One at a time, 12 films with (010) faces are calculated with PBEsol in Quantum ESPRESSO until one shows a work function of 3.41 eV, within 0.09 eV. The table below summarises the mean nearest-neighbour distance of the candidates, known from earlier calculations.

| candidate | crystal structure | film | mean nearest-neighbour distance (Å) |
|---|---|---|---|
| NiGe(010) | Pnma | 3.5 Å | 2.356 |
| Zr4CN3(010) | C2/m | 8.1 Å | 2.181 |
| Li2VMoO4(010) | C2/m | 6.9 Å | 1.951 |
| HfTiN(010) | Cmmm | 3.7 Å | 2.084 |
| NiPdSi2(010) | Pmc2_1 | 17.5 Å | 2.325 |
| ZrHf2Ni3(010) | – | 15 Å, Zr at the surface | 2.602 |
| Ta2NbCN2(010) | Amm2 | 18.3 Å | 2.067 |
| Ti2NbCN2(010) | Imm2 | 6.4 Å | 2.068 |
| NbVS4(010) | Cmmm | 4.1 Å | 2.325 |
| Pt3Ge(010) | C2/m | 11.7 Å | 2.478 |
| Ti3MoN2(010) | Imm2 | 4.2 Å | 2.000 |
| Hf2Ti2NbC5(010) | Imm2 | 6.7 Å | 2.167 |

The choice is guided by earlier results for films with (010) faces: in these, a larger mean nearest-neighbour distance mostly comes with a larger work function.

First comes NbVS4(010), with a work function of 5.45 eV. With the result above the target, Ti3MoN2(010) is chosen for its smaller mean nearest-neighbour distance of 2.000 Å. It gives 3.35 eV. Since this is within the tolerance of the target value, this crystal is the one that was looked for, found after two runs.